Using PBEsol in VASP 6.6.1, the biaxial strain in the (0001) plane was adjusted from run to run to bring the mean nearest-neighbour distance of Si4Ge (R3m) to 2.3626 Å, within 0.0010 Å. The available settings are limited to -1.5, -0.75, 0, +0.75 and +1.5 %.

Run 1 is at -0.75 % and gives 2.3539 Å. The value so far is too low. Since stretching a crystal usually moves its atoms apart, the next run used 0 %, which gave 2.3597 Å. Still short of the target, though heading the right way. Continuing to +1.5 % gives 2.3702 Å. On a straight-line estimate the target falls at about +0.41 %, so the next run is at the nearest setting, +0.75 %. It gives 2.3650 Å. The search closes with no setting found. +0.75 % gives the closest result, 2.3650 Å, and is one of the two neighbouring settings 0 % and +0.75 % whose results bracket 2.3626 Å. Joining those results with a straight line gives about +0.41 % for the target.